Screening films that contain zinc for a target electron affinity

We search 8 films that contain zinc for one with an electron affinity of 4.3 eV to within 0.1 eV, computing each candidate in turn with optB88-vdW in SIESTA. These calculations start from structures relaxed with PBEsol. The table lists the band gap for every candidate, taken from previous calculations.

| candidate | crystal structure | film | band gap (eV) |
|---|---|---|---|
| MgZnCdP2(11-20) | – | 8 Å, Cd at the surface | 0.406 |
| Zn4CdTe2Se3(11-20) | R3m | 4.2 Å | 2.652 |
| ZnSnSb2(110) | I-42d | 4.4 Å | 0.528 |
| MgZn2P2(11-20) | – | 8 Å, Zn at the surface | 1.006 |
| MgZnPI(11-20) | P3m1 | 8.5 Å | 1.734 |
| MgZnHg3Te5(100) | Imm2 | 6.8 Å | 1.264 |
| BaZnSO(100) | Cmcm | 5.9 Å | 2.246 |
| ZnSiN2(11-20) | R3m | 7.6 Å | 1.334 |

For films that contain zinc, a smaller electron affinity has mostly been found together with a larger band gap, and the selection relies on this.

We start with Zn4CdTe2Se3(11-20), which gives 3.0 eV. The value is too low. Next comes MgZnHg3Te5(100), with a smaller band gap of 1.264 eV, giving 3.9 eV. A linear estimate from the last two results places the target near a band gap of 0.647 eV. The closest remaining candidate, ZnSnSb2(110) at 0.528 eV, yields 4.3 eV. With the target of 4.3 eV met, this crystal is the one sought, found after three runs.